This search looks for the share of In replaced by Al that gives InN (wurtzite) a volume per atom of 10.7 Å³, within 0.3 Å³. All runs use PBE in ABINIT. The available settings are 0, 25, 50, 75 and 100 %, and no others can be run.

Our first run is at 75 %, with a result of 11.9 Å³. The value is too high, but one run does not show the direction. We try 50 % next and get 13.2 Å³.

From a straight line through the last two points, the target should be at roughly 98 %. At 100 %, the nearest setting, we get 10.6 Å³. The target of 10.7 Å³ is met within the tolerance, and the search ends here.